Finding the share of Al replaced by In that gives AlP (zinc blende) a desired Poisson's ratio

At which share of Al replaced by In does the Poisson's ratio of AlP (zinc blende) come to 0.265, within a tolerance of 0.001? To answer this, a series of r2SCAN calculations was run in GPAW. Calculations are available only at 0, 25, 50, 75 and 100 %, so the answer can be given only in terms of these settings.

At 75 %, the initial run produces 0.281.

The value lies above the target, but one run alone cannot show which way to go, and a second run at 50 % therefore follows. It gives 0.278.

This is closer to the target but still short of it, and the search therefore continues in the same direction at 25 %, which yields 0.272.

Since the step moved towards the target but did not reach it, the next run goes further in the same direction, to 0 %, and returns 0.265.

Since this agrees with the target of 0.265 within the tolerance, no further runs are needed.